The aim is to identify, among 16 crystals of space group Fmm2, one with a density of 5.91 g/cm³ (within 0.10 g/cm³), calculating candidates one after another with PBE+D3(BJ) in VASP 6.6.1.

The mean atomic mass is already known for every candidate and is listed below.

| candidate | mean atomic mass (u) |
|---|---|
| AlB6PN6 | 15 |
| Zr2TiSnN4Cl4 | 46 |
| Cu2SiP2Cl2 | 41 |
| InB6Sb7 | 74 |
| BP | 21 |
| Cu2TeSe2S2 | 68 |
| AlB7N8 | 13 |
| Cu2PbP2Cl2 | 67 |
| Cu2WSe2S2 | 76 |
| AlB6AsN6 | 18 |
| AlB6N7 | 14 |
| AlB6P7 | 22 |
| B6SbN7 | 20 |
| AlB7P8 | 22 |
| AlB6Sb7 | 67 |
| CuSn3O4 | 60 |

In earlier results for crystals of space group Fmm2, a higher mean atomic mass usually came with a higher density. Candidates were selected with this in mind.

The search opens with InB6Sb7, whose density comes out at 5.42 g/cm³. Since the value falls short, a candidate with a higher mean atomic mass comes next. That is Cu2WSe2S2 (76 u), which gives 5.85 g/cm³. Hence this crystal is the one being looked for, and no further candidates need to be examined.